The target is a mean nearest-neighbour distance of 2.29 Å for ScN (rock salt), within 0.01 Å. To find the share of Sc replaced by Y that gives it, runs with PBEsol in VASP were made. For this search, the permitted settings are 0, 25, 50, 75 and 100 % and no others.

At 100 %, the first run gives 2.43 Å. Because the opening run already used the outermost setting and came out too high, the search could move in one direction only. The next run used 75 %, with the result 2.39 Å. At 25 %, beyond the last setting in the same direction, the result is 2.29 Å. This lies within the tolerance, and the search ends here.